The mean nearest-neighbour distance of V5SiB2 (I4/mcm) is to reach 2.164 Å, within 0.003 Å, by choice of the biaxial strain in the (001) plane. Runs use r2SCAN in VASP 6.6.1. No settings other than -2, -1, 0, +1 and +2 % are available for runs.

First run at 0 %: 2.177 Å.
The current value is too high. It is known that stretching a crystal usually moves its atoms apart. The next setting is therefore -2 %, giving 2.151 Å.
By a straight line through the last two runs, the target lies near -1.0 %. At -1 %, the nearest available setting, the result is 2.164 Å.
This is within the tolerance. The search is complete after three runs.

The table below gives every run in order of execution.

```
strain (%)  mean nearest-neighbour distance (Å)
0                                         2.177
-2                                        2.151
-1                                        2.164
```